At which biaxial strain in the (001) plane does the volume per atom of LaAs (rock salt) reach 29.271 Å³, within 0.070 Å³? I answer this with r2SCAN calculations in VASP. Runs are available at -3, -2, -1 and 0 % and at no other setting.

Starting at 0 %, I obtain 29.752 Å³.

The current result is too high. I use the fact that stretching a crystal usually gives it more volume to choose the side, and run -1 %. The result is 29.256 Å³.

Close enough: the search finishes here, after two runs in total.

Exactly 29.271 Å³ would lie at about -0.97 %, interpolating between the runs.